# Strain along [100] under uniaxial stress needed for a given volume per atom in BN (Fmm2)

Calculations with rVV10, run in Quantum ESPRESSO, were used to find the strain along [100] under uniaxial stress that brings the volume per atom of BN (Fmm2) to 8.96 Å³, allowing a deviation of 0.01 Å³. For this question the available runs cover -2.4, -1.2, 0, +1.2 and +2.4 % only.

The opening run is made at 0 % and comes out at 9.11 Å³. So far the result is too high. It is known that stretching a crystal usually gives it more volume, so -1.2 % is the natural next step, and it gives 9.04 Å³. By a linear estimate from the last two runs, the target should lie near -2.6 %. Using the closest available setting, -2.4 %, gives 8.96 Å³. With this the result falls inside the tolerance, so no further runs are needed.